I looked for a crystal among 9 crystals of space group I4/mmm whose mean nearest-neighbour distance is 2.29 Å, allowing 0.02 Å either way, using PBE in VASP 6.6.1 on one candidate at a time.

The mean atomic mass is already known for every candidate and is listed below.

\begin{tabular}{lr}
\hline
candidate & mean atomic mass (u) \\
\hline
Ce2CoO4 & 57.60 \\
Sc2TeO2 & 49.90 \\
Ti2Pd & 67.38 \\
Sr3Ti2O7 & 39.22 \\
Zn3In & 77.74 \\
ZnPb2S3 & 95.99 \\
Na4Ta2NbBiO12 & 47.39 \\
Ce2ZrO6 & 51.94 \\
VNi3 & 56.76 \\
\hline
\end{tabular}

For crystals of space group I4/mmm, earlier results suggest that the mean nearest-neighbour distance is mostly larger when the mean atomic mass is higher. I pick the next candidate with this in mind.

Starting with Na4Ta2NbBiO12, I obtain a mean nearest-neighbour distance of 2.14 Å.

The value falls short, so the next candidate is VNi3, with the higher mean atomic mass of 56.76 u. I get 2.50 Å.

Going by a straight line through the last two results, the target lies near a mean atomic mass of 51.29 u. The closest remaining candidate is Ce2ZrO6, at 51.94 u, which gives 2.30 Å.

I stopped here, since this crystal fits the target of 2.29 Å.